### Progress on finding a wanted maximum atomic spin moment among films that contain iron

This report follows a search among 12 films that contain iron. The target is a maximum atomic spin moment of 1.81 μB within 0.06 μB, and we calculate each candidate with revPBE in GPAW. These calculations start from structures that we relax beforehand with PBEsol.

The following table collects the density of states near the Fermi level of the candidates from earlier calculations.

```
candidate	crystal structure	film	DOS within 0.2 eV of the Fermi level (states/eV per atom)
Fe2As(001)	P4/nmm	11.6 Å	0.882
FeCo3(11-20)	P-6m2	3.7 Å	1.135
Fe3CoB4(001)	–	8 Å, Co at the surface	0.677
Fe3NiB4(001)	–	8 Å, Ni at the surface	0.651
Cd3Fe2O5(001)	–	12 Å, Fe at the surface	0.836
FeB(001)	Pnma	4.0 Å	0.379
FeO(101)	P4_2/mmc	9.7 Å	0.725
MnFeRh2(110)	–	8 Å, Fe at the surface	1.032
Fe2Co5(100)	C2/m	4.1 Å	0.936
MnFe3B4(001)	–	8 Å, Mn at the surface	0.602
FeRh(110)	–	10 Å, Fe at the surface	0.847
Fe2B(101)	I4/mcm	8.0 Å	0.761
```

Earlier results for films that contain iron show that those with a higher density of states near the Fermi level mostly have a larger maximum atomic spin moment, and this guides the choice.

The first candidate is Fe2As(001), and its maximum atomic spin moment comes out at 2.48 μB.

The result is too high, so we move to a crystal with a lower density of states near the Fermi level: Fe3NiB4(001), with 0.651 states/eV per atom. It gives 1.78 μB.

This crystal meets the criterion, and the search closes.